The aim was to find the pressure at which the lattice parameter a of Mn3Si (Pm-3n) reached 4.4110 Å, within 0.0030 Å. This was determined by calculations with SevenNet-0 in SevenNet. Calculations could be carried out only at 0, 2, 4, 6 and 8 GPa.

The search began at 0 GPa, where the calculation gave 4.4522 Å. 4 GPa was tried next and gave 4.4237 Å. It had been chosen because the value was too high and because pressure usually shortens the lattice parameters.

The straight line through the two most recent results crossed the target near 5.8 GPa. At 6 GPa, the nearest available setting, the result was 4.4115 Å. This lay within the tolerance, and no further settings were tried.